## Crystals of space group Cm: a search by linear thermal expansion coefficient at 300 K

Here we have 10 crystals of space group Cm, and we look for one with a linear thermal expansion coefficient at 300 K of 3.3 ×10⁻⁶/K, within 0.1 ×10⁻⁶/K. The linear thermal expansion coefficient at 300 K is calculated for one candidate at a time with r2SCAN in VASP. Earlier calculations give us the Debye temperature of every candidate, listed here:

| candidate | elastic Debye temperature (K) |
|---|---|
| Ga3AlN4 | 682.8 |
| GaIn3N4 | 424.9 |
| Ga3InN4 | 544.9 |
| GaAlN2 | 752.9 |
| B3SbAsP | 676.4 |
| GaAl3N4 | 844.2 |
| Ga3SbAsP | 342.3 |
| Al3SbAsP | 395.3 |
| GaInN2 | 480.8 |
| In3SbAsP | 245.6 |

Here is a helpful pattern from earlier results: among crystals of space group Cm, the linear thermal expansion coefficient at 300 K mostly falls as the Debye temperature rises. So we let the Debye temperature guide our choice.

1. For Al3SbAsP, the first one we try, the linear thermal expansion coefficient at 300 K is 3.9 ×10⁻⁶/K.
2. Since the result is too high, the next candidate should have a higher Debye temperature. We take Ga3InN4 (544.9 K) and get 3.7 ×10⁻⁶/K.
3. The linear estimate from the last two results is a Debye temperature of about 844.1 K. Among those left, GaAl3N4 is nearest at 844.2 K, and its result is 2.9 ×10⁻⁶/K.
4. A linear estimate based on the last two results points to a Debye temperature of about 694.6 K. We pick Ga3AlN4, whose Debye temperature of 682.8 K is nearest among the remaining crystals, and get 3.2 ×10⁻⁶/K.

That is the crystal we wanted. The search ends here.